# Screening crystals of two elements by density

We look for a crystal with a density of 6.774 g/cm³, give or take 0.200 g/cm³, among 8 crystals of two elements. Each candidate is calculated in turn with optB88-vdW in CP2K 2026.2. The table below lists the mean atomic mass of each candidate, which is already known.

| candidate | structure | mean atomic mass (u) |
|---|---|---|
| MgS | rock salt | 28 |
| RhSb3 | Im-3 | 117 |
| NiO | P4/nmm | 37 |
| SnO2 | Fd-3m | 50 |
| SrAl2 | cubic Laves | 47 |
| Na2Pt | P6_3/mmc | 80 |
| HfAu2 | I4/mmm | 191 |
| MoS2 | P6_3/mmc | 53 |

To choose among the candidates, we relied on a trend seen in earlier results for crystals of two elements: a higher mean atomic mass mostly comes with a higher density.

The search begins with SrAl2. Its density is 3.292 g/cm³. Too low, so we move to a higher mean atomic mass. The candidate Na2Pt has 80 u and gives 6.357 g/cm³. The result is below the target. We therefore pick RhSb3, whose mean atomic mass is higher at 117 u, and obtain 7.259 g/cm³. The search is stopped at this point. Taken together, the results and the search rule place the mean atomic mass of the wanted crystal between 80 u and 117 u, with 6.774 g/cm³ as the aim. No untried candidate has a mean atomic mass inside that interval. The nearest value we obtained was 6.357 g/cm³, for Na2Pt.